The task is to find, among 10 crystals that contain aluminium, a crystal with a formation energy of -0.592 eV/atom, to within 0.100 eV/atom. Each candidate is calculated separately with vdW-DF-C09 in SIESTA 5.4.2. The volume per atom of each candidate has been calculated before. These results are collected below.

| candidate | structure | volume per atom (Å³) |
|---|---|---|
| ScAlCu2O4 | P2/m | 11.3 |
| LiAlO2 | P6_3/mmc | 10.0 |
| LaAl2Ge2 | P-3m1 | 22.4 |
| Ti5Al2C3 | R-3m | 13.0 |
| Ba3LaTaAl3O12 | Amm2 | 12.1 |
| Ti2Al6CuPt3 | Cmmm | 14.7 |
| Nb3AlRhMo3 | Pmm2 | 15.9 |
| Al6CuPt3Rh2 | Cmmm | 13.9 |
| Al6CuPt3Ir2 | Cmmm | 14.0 |
| Ti4Cr2AlSn | R-3m | 15.3 |

Among crystals that contain aluminium, a larger volume per atom has mostly gone with a higher formation energy in earlier results. This helps us decide which candidate to try.

1. The search opens with Al6CuPt3Rh2, whose formation energy turns out to be -0.843 eV/atom.
2. Too low. To bring the value up, we move to a larger volume per atom. The next candidate is Ti2Al6CuPt3 with 14.7 Å³, and it gives -0.660 eV/atom.

That value is near enough to the target, and we stop here with this crystal.